Finding the biaxial strain in the (001) plane at which Cu2HgSnSe4 (I-42m) has the desired density

This search concerns Cu2HgSnSe4 (I-42m): which biaxial strain in the (001) plane brings its density to 6.351 g/cm³, within 0.007 g/cm³? Each run is a calculation with r2SCAN in VASP. Runs may be made at -1.2, 0, +1.2 and +2.4 %. No other settings are possible.

Starting at 0 %, the result is 6.402 g/cm³. As stretching a crystal usually lowers its density, and the present result is too high, the setting +1.2 % lies on the appropriate side. Its run gives 6.354 g/cm³. Since this is within the tolerance, the search is closed, having taken two runs in total.